This search looks for the strain along [110] under uniaxial stress at which the static permittivity of SiO2 (rutile) comes to 11.3, within 0.2. Each run uses PBEsol in VASP 6.6.1. Only the values 0, +1.5, +3 and +4.5 % can be sampled in the calculations.

The first run, at +4.5 %, gives 15.1. Run one used the outermost setting, and the value came out too high. The remaining settings are all on one side. The search moved to +3 %. This run gave 12.4. The direction was right, but the step was too small. A run further on, at 0 %, gives 10.6. From a straight line through the last two points, the target lies at about +1.2 %. The run at +1.5 % gives 11.2. The value is within the tolerance. No further runs are needed. The search took four runs.